The aim here is to find the thickness of a film with (100) faces that gives TiWO4 (Pmn2_1) a mean nearest-neighbour distance of 1.8395 Å, within 0.0020 Å. I ran the calculations with r2SCAN in VASP 6.6.1. The settings are limited to 4.3, 5.7, 7.1 and 8.5 Å, so any run has to use one of them.

The search began at 5.7 Å, with a result of 1.8487 Å. The result lies above the target, but one run says nothing about the direction, so I added a run at 8.5 Å. That gave 1.8837 Å.

This took the value further from the target. I went the other way, to 4.3 Å, and got 1.8382 Å. Since this lies within the tolerance, no further runs were needed. The search took three runs in total.